Selecting from crystals of two elements a crystal with a chosen minimum direct gap

Among 8 crystals of two elements, we look for one whose minimum direct gap is 2.161 eV, to within 0.090 eV. Each candidate is calculated in turn with HSE06, using the unnamed code. For each candidate, the volume per atom is already known from previous calculations, and the table below gathers them.

```
candidate        volume per atom (Å³)
CdSe (wurtzite)                 29.01
HfO2 (P4_2/nmc)                 11.05
SiS2 (P3_221)                   21.77
YN (rock salt)                  14.54
ZnS (wurtzite)                  19.98
CdS (wurtzite)                  25.50
SnO2 (rutile)                   12.02
Al4C3 (R-3m)                    11.42
```

Among crystals of two elements, a larger volume per atom has mostly gone together with a smaller minimum direct gap in earlier results, and the search makes use of this. For SiS2, the first candidate, the calculation gives a minimum direct gap of 3.705 eV. To bring the value down, we move to a larger volume per atom and take CdSe, at 29.01 Å³. The calculation gives 1.530 eV. A linear estimate from the last two results places the target near a volume per atom of 26.91 Å³. The closest candidate left is CdS, with 25.50 Å³. It yields 2.184 eV. With this, the crystal that matches the target of 2.161 eV has been found.